## Search over share of Sn replaced by Ge for a chosen lattice parameter a of Si3Sn (Fmm2)

Calculations with r2SCAN in the unnamed code are used to find the share of Sn replaced by Ge at which Si3Sn (Fmm2) has a lattice parameter a of 4.03 Å, within 0.01 Å. The set of permitted settings is limited to 0, 33.3, 66.7 and 100 %.

Starting at 100 %, the run returns 3.88 Å.

With the first run at an end of the range and its value too low, only one direction is left to explore. The workflow continues with 66.7 %: 3.93 Å.

The linear estimate from the last two runs is about 0 %. The run at 0 %, the closest available setting, gives 4.03 Å.

With this result inside the tolerance, the workflow finishes after three runs.

All runs from the steps above are collected in the following table in chronological order.

| share replaced (%) | a (Å) |
|---|---|
| 100 | 3.88 |
| 66.7 | 3.93 |
| 0 | 4.03 |